# Selecting from crystals of space group Cm that contain nitrogen by density

One candidate at a time, calculations with PET-OMAD-S in UPET determine the density until one of 10 crystals of space group Cm that contain nitrogen gives 14.25 g/cm³ within 0.06 g/cm³.

The table below gives the known mean atomic mass for all candidates.

| candidate | mean atomic mass (u) |
|---|---|
| AlGa5N6 | 38 |
| InB2PN2 | 33 |
| Sc3Ga2InN6 | 39 |
| TiTa5N3 | 111 |
| Zr2SiGe3N8 | 39 |
| ScAl2InN4 | 34 |
| YScGa2N4 | 41 |
| AlInBN3 | 32 |
| Ga6Sb5N | 87 |
| Y2Sc4InN7 | 41 |

In earlier results for crystals of space group Cm that contain nitrogen, the density is mostly higher when the mean atomic mass is higher. The candidates are chosen with this in mind.

Starting with Sc3Ga2InN6, the search obtains 6.01 g/cm³.

Too low. A candidate with a higher mean atomic mass follows, namely TiTa5N3 at 111 u, and yields 14.22 g/cm³.

This crystal meets the target of 14.25 g/cm³, so no further candidate follows.